Calculations with PBE in VASP 6.6.1 serve to determine the strain along [110] under uniaxial stress at which Ba3Ti2TaO9 (P4/mmm) reaches a transverse strain of 0.36 %, within 0.08 %. The accessible settings are limited to -3, -1.5, +1.5 and +3 %, and no intermediate values can be run.

At +1.5 %, the first run gives -0.38 %.

At this stage the value is too low. Given that a crystal that is stretched in one direction usually shrinks across it, -3 % is the setting to try next, and it gives 0.85 %.

Using a straight line through the last two runs, the estimate is about -1.2 %. The nearest setting, -1.5 %, yields 0.41 %.

That result lies within the tolerance, so the search stops here after three runs.